The target is a minimum direct gap of 4.760 eV for SiGeO4 (P-6m2), within 0.020 eV. We calculate with LAK in VASP 6.6.1 to locate the pressure that gives it. Runs are available at 0, 2, 4 and 8 GPa and at no other setting.

The search begins at 8 GPa, which gives 5.110 eV. The opening run at the edge of the range returns a value above the target. That leaves settings on one side only, and 4 GPa comes next, with a result of 4.962 eV. The last two runs define a straight line that hits the target at about -1.5 GPa. We calculate at the nearest available setting, 0 GPa, which gives 4.749 eV. The value is close enough to the target, so the search concludes after three runs.